ScS (rock salt): the pressure for a given Fermi velocity

The question is which pressure brings the Fermi velocity of ScS (rock salt) to 7.66 ×10⁵ m/s within 0.03 ×10⁵ m/s. It is answered by runs with PBEsol in VASP. Results can be obtained at 0, 2.5, 5 and 7.5 GPa only.

The search starts at 0 GPa. The result is 7.49 ×10⁵ m/s.

At the extreme setting of the first run, the value is too low. This leaves settings on one side only. The search moves to 2.5 GPa. It gives 7.67 ×10⁵ m/s.

This meets the target of 7.66 ×10⁵ m/s. The search took two runs.

Interpolated between the runs, the setting for exactly 7.66 ×10⁵ m/s is about 2.36 GPa.